We want the biaxial strain in the (100) plane at which the in-plane stress of Cu3PTe4 (I-42m) reaches 0.75 GPa, within 0.10 GPa. r2SCAN calculations in VASP 6.6.1 answer this. Only a fixed set of settings is available: -2, -1, +1 and +2 %.

At −2 % the calculation gives −1.57 GPa. Our current result is too low. Because more stretching needs more tensile stress, we choose −1 % next. That run gives −0.76 GPa. A straight line through the last two runs reaches the target at about +0.9 %. The nearest available setting is +1 %. It gives 0.70 GPa. We are within the tolerance now, and the search stops after three runs.